# Films with (100) faces screened by ionisation energy

Target: an ionisation energy of 5.865 eV ± 0.100 eV. Candidates: 12 films with (100) faces. Method: RPBE, VASP 6.6.1, one candidate per run. No relaxation was performed at this stage. The structures had already been relaxed with PBEsol.

For each candidate, the band gap is already available from previous calculations, as follows.

```
candidate      crystal structure             film  band gap (eV)
Si5Ge(100)                 I-4m2  7.8 Å, H-capped            1.2
Zn2HgSe3(100)               Imm2            8.2 Å            1.4
SiGeSn(100)                 Ima2  8.2 Å, H-capped            1.0
BaIF(100)                 P4/nmm           13.8 Å            3.6
HfO2(100)                 Pca2_1           10.4 Å            4.2
GaInO3(100)                 C2/m           12.7 Å            2.0
TiO2(100)               P4_2/mnm            4.6 Å            3.3
Al5As2P3(100)               Imm2            7.9 Å            1.3
GeO2(100)               P4_2/mnm           11.1 Å            2.1
CdHgS2(100)               Pmn2_1            8.3 Å            1.5
NbGaO4(100)                 C2/m           11.9 Å            3.3
Nb2O5(100)                  Pmmn            9.5 Å            2.1
```

For films with (100) faces, previous results show that the ionisation energy is mostly higher where the band gap is larger. The next candidate is chosen with this in mind. First to be calculated is GaInO3(100), with 6.514 eV. Too high. Moving to a smaller band gap, the search takes Zn2HgSe3(100), whose band gap is 1.4 eV, and obtains 5.467 eV. Estimate (straight line through the last two results): band gap about 1.6 eV. Nearest remaining: CdHgS2(100) (1.5 eV). Result: 5.798 eV. The result matches the target of 5.865 eV, so this crystal is the one looked for, found after three runs.